The pressure at which CaSnB2O6 (R-3) attains a specified lattice parameter a

For CaSnB2O6 (R-3), the question is which pressure yields a lattice parameter a of 4.916 Å, within 0.004 Å. The answer is sought through optB88-vdW calculations performed with CP2K 2026.2. The runs were restricted to 0, 3, 6 and 12 GPa, and no other settings can be evaluated.

Starting at 3 GPa, the value obtained is 4.894 Å. At this stage the result is too low. It is known that pressure usually shortens the lattice parameters. The search therefore moves to 0 GPa, where the value is 4.918 Å. The value is sufficiently close to the target of 4.916 Å, and the search is complete after two runs.